Calculations with rVV10 in VASP are run on 15 sheets that contain selenium in turn. The aim is an electron affinity of 4.170 eV. The tolerance is 0.050 eV.

For each candidate, the band gap is already known from earlier calculations. The table shows these values.

| candidate | form | band gap (eV) |
|---|---|---|
| PtSnSe4 | single layer | 0.755 |
| GeSe | single layer | 1.219 |
| AsSe2 | single layer | 1.433 |
| Cr2SiGeSe6 | 2 layers | 0.753 |
| GeSnSb4Se8 | 2 layers | 0.240 |
| Al2Ge2Se5 | single layer | 0.214 |
| WMoSe4 | 2 layers | 1.124 |
| Bi4Se3S3 | single layer | 1.002 |
| ZrSeS | 2 layers | 0.729 |
| MgPSe3 | 2 layers | 1.911 |
| Hf2SeS3 | single layer | 0.947 |
| HfSe2 | 2 layers | 0.527 |
| Hf4SeS7 | single layer | 1.141 |
| Sb4Se3S3 | single layer | 0.780 |
| Al2Se5 | 2 layers | 1.275 |

In earlier results for sheets that contain selenium, the band gap and the electron affinity mostly move in opposite directions. Candidates with a larger band gap are therefore expected to have a smaller electron affinity. This guides the choice.

The first candidate is HfSe2. Its electron affinity comes out as 5.142 eV.

The value is too high. Al2Se5 is calculated next, because its band gap of 1.275 eV is larger. The result is 4.169 eV.

Its result matches the target of 4.170 eV within the tolerance. This crystal is the one sought.